**Density of CsW3O9 (P6/mmm) as a function of pressure**

Which pressure gives CsW3O9 (P6/mmm) a density of 7.28 g/cm³ within 0.02 g/cm³? Calculations with PET-OMat-S in UPET answer this. Only 0, 2.5, 5, 7.5 and 10 GPa can be used as settings for the runs.

The search begins at 0 GPa, with a result of 7.18 g/cm³.

The value so far is too low. Since pressure raises the density, the next run uses 2.5 GPa, which gives 7.29 g/cm³. The tolerance is met, and the search concludes.